A search over crystals of three elements for a target Young's modulus

Here is the question. Which of these 12 crystals of three elements has a Young's modulus of 222 GPa, within 7 GPa? We calculate the Young's modulus one candidate at a time, with SevenNet-0 in SevenNet.

From earlier calculations, we already know the volume per atom of each candidate. Here they are.

```
candidate  structure  volume per atom (Å³)
TiTaMo          I4mm                  16.7
Fe8ReW3         P3m1                  12.0
PtRhMo2         Pmm2                  15.2
GaInAs2        I-42d                  26.6
Pd6Si2Ge         P-6                  14.9
SiGeSn2         P3m1                  28.8
Mg3TeS2         P3m1                  26.5
ScNbO4          Cmmm                  12.3
Ag6Si2B        P-62m                  16.7
YNbO4           P2/c                  12.7
NaAgS           Pnma                  23.8
Na3BrCl2       P-6m2                  24.8
```

Earlier results for crystals of three elements show a trend. Those with a larger volume per atom mostly have a lower Young's modulus. We use this to guide the choice. First up is PtRhMo2, which gives 159 GPa. That is too low. So we want a crystal whose volume per atom is smaller. We take Fe8ReW3, with a volume per atom of 12.0 Å³. It gives 217 GPa. Fe8ReW3 meets the target. It gives 217 GPa. The search took two runs.